Our question concerns CaSiO3 (cubic perovskite): which strain along [001] under uniaxial stress yields a volume per atom of 8.956 Å³ within 0.008 Å³? We proceed by running WC calculations in ABINIT 10.8.3. Calculations are available only at -4.5, -3, -1.5 and 0 %, so the answer has to be one of these settings.

Starting at -4.5 %, we find 8.911 Å³. The value so far is too low. Since stretching a crystal usually gives it more volume, the next setting to try is -1.5 %, which gives 9.011 Å³. The linear estimate from the last two runs is about -3.1 %. The nearest setting we can use is -3 %, giving 8.961 Å³. That is close enough to 8.956 Å³, and the search stops after three runs.

The complete sequence of runs is set out in the following table.

```
strain (%)  volume per atom (Å³)
-4.5                       8.911
-1.5                       9.011
-3                         8.961
```